The task is to find the biaxial strain in the (001) plane that brings the Young's modulus of HfPtSi (half-Heusler) to 186 GPa, within 1 GPa. Each run is a calculation with PBEsol in Quantum ESPRESSO 7.5. The choice of setting is limited. A run can be made at -1.2, 0, +1.2 and +2.4 % only.

The first setting is +2.4 %. It gives 177 GPa. The value from the first run is too low. That run used the outermost setting, so nothing lies further in that direction. We therefore turn to +1.2 %, and obtain 182 GPa. The last two runs define a straight line. It meets the target at roughly +0.2 %. The closest setting available is 0 %, with a result of 187 GPa. The target of 186 GPa is thus met. The search required three runs.